We wish to determine the biaxial strain in the (111) plane for which InTe (rock salt) has a phonon-limited resistivity at 300 K of 16.95 μΩ cm, allowing a tolerance of 0.06 μΩ cm. Each trial is a calculation with PBEsol, carried out in the unnamed code. Calculations are available only at the following settings: -3, -2, -1 and 0 %.

We begin at 0 %, which yields 18.10 μΩ cm. The first run was made at the extreme setting, and the value obtained is too high. Only settings on one side remain, so -1 % is taken next. It gives 17.34 μΩ cm. The change was in the right sense but too small. The next run is therefore made further on, at -3 %, and gives 16.76 μΩ cm. A straight line through the last two runs reaches the target at about -2.3 %. The nearest available setting is -2 %, which gives 16.91 μΩ cm. This agrees with the target within the tolerance, and the search concludes.